For Ca2MgZn3O6 (R3), the biaxial strain in the (0001) plane is varied until the density reaches 4.150 g/cm³ within 0.007 g/cm³. Each run is a rigid-ion Morse calculation in LAMMPS. The data set covers -3, -2, -1 and 0 % and no intermediate settings.

First, at -1 %: 4.056 g/cm³. The value so far is too low. Since stretching a crystal usually lowers its density, the next run uses -3 %, which gives 4.148 g/cm³. That result is close enough to 4.150 g/cm³, and the search stops after two runs.